### Finding the biaxial strain in the (010) plane that gives Si3Ge3N8 (C2) its target minimum direct gap

At which biaxial strain in the (010) plane does the minimum direct gap of Si3Ge3N8 (C2) hit 2.73 eV, within 0.02 eV? We find out by running PBEsol calculations in GPAW. All structures used here come from an earlier relaxation with PBE. The choice is restricted to the settings we can actually run, which are -1, 0, +1 and +2 %.

At 0 %, the first result is 2.83 eV.

Too high so far. One run is not enough to know which way to go, so a second one at +1 % follows, giving 2.73 eV. Good enough: it is inside the tolerance band around 2.73 eV, so no further runs are needed.